# Which biaxial strain in the (0001) plane brings YSc2In2N5 (R-3m) to the target volume per atom?

At which biaxial strain in the (0001) plane does the volume per atom of YSc2In2N5 (R-3m) come to 12.76 Å³, within 0.01 Å³? We answer this with PBE calculations in VASP 6.6.1. The workflow supports runs at -1.5, -1, -0.5 and 0 % and at no other settings.

We start at -1.5 %, which gives 12.48 Å³. So far the result is too low. We know that stretching a crystal usually gives it more volume, and that points the search toward -1 %. The run with -1 % gave 12.57 Å³.

Following a straight line through the last two runs, the target falls at about +0.06 %. So the next run is at 0 %, the nearest available setting, giving 12.76 Å³. With that, the result is within the tolerance and the search is done.